Finding the pressure that gives CaMg3H8 (Immm) a target minimum direct gap

At which pressure does the minimum direct gap of CaMg3H8 (Immm) come to 6.18 eV, within 0.02 eV? To answer this, GLLB-SC calculations are run in GPAW at several settings. Before these calculations, the structures had been relaxed with a different method, PBEsol. Runs are available only at the following settings: 0, 1.5, 3, 4.5 and 6 GPa.

The search starts at 4.5 GPa, where the result is 6.10 eV. That is lower than needed. To find out which way to go, a second run is made at 3 GPa, with the result 6.18 eV. With this result inside the tolerance, the workflow stops, having used two runs in total.